Search among crystals of space group Imm2 by volume per atom

Which of 10 crystals of space group Imm2 has a volume per atom of 25.38 Å³, within 0.60 Å³, is determined by calculating the volume per atom for one candidate at a time with PET-OMAD-S in UPET 0.3.1. Values of mean atomic mass, already known, are tabulated for the candidates below.

<table>
<tr><th>candidate</th><th>mean atomic mass (u)</th></tr>
<tr><td>Al3GaInAs5</td><td>64</td></tr>
<tr><td>YSc2In3N6</td><td>51</td></tr>
<tr><td>Hf3C3N8</td><td>49</td></tr>
<tr><td>MgZn2Te3</td><td>90</td></tr>
<tr><td>La2Sc2Ga2InN7</td><td>51</td></tr>
<tr><td>Zr8Te3SeN8</td><td>65</td></tr>
<tr><td>LuScAlN3</td><td>48</td></tr>
<tr><td>HfTaN2</td><td>97</td></tr>
<tr><td>Ti2VMoN2</td><td>45</td></tr>
<tr><td>Ga2InSbP2</td><td>73</td></tr>
</table>

Earlier results for crystals of space group Imm2 show that those with a higher mean atomic mass mostly have a larger volume per atom. For crystals of space group Imm2, this is used to guide the choice. Calculation of the first candidate, YSc2In3N6, yields 12.43 Å³. As the last value lies below the target, MgZn2Te3, with a higher mean atomic mass of 90 u, follows. It yields 29.71 Å³. With the result too high, Zr8Te3SeN8 is calculated next, as its mean atomic mass of 65 u is lower. The value obtained is 16.00 Å³. A higher mean atomic mass is sought because the last value is too low. The candidate Ga2InSbP2 (73 u) is taken and gives 24.16 Å³. From the results so far and the rule guiding the search, a mean atomic mass between 73 u and 90 u is indicated for the wanted crystal. No untried candidate falls in this range, and the search is ended after four runs. The closest result was obtained for Ga2InSbP2, with 24.16 Å³.